At which pressure would the mean nearest-neighbour distance of Ba2CdWO6 (Fm-3m) come to 2.198 Å, within 0.002 Å? We answered this with SevenNet-l3i5 runs in SevenNet 0.13.0. Runs were possible only at 0, 3, 6 and 12 GPa.

We started at 12 GPa, which gave 2.154 Å. The value was too low. Since pressure usually brings the atoms closer together, the next run used 6 GPa, which gave 2.175 Å. A linear estimate from the last two runs put the target near −0.6 GPa, so we ran at 0 GPa, the closest setting available. It gave 2.199 Å. The value was within the tolerance, which ended the search.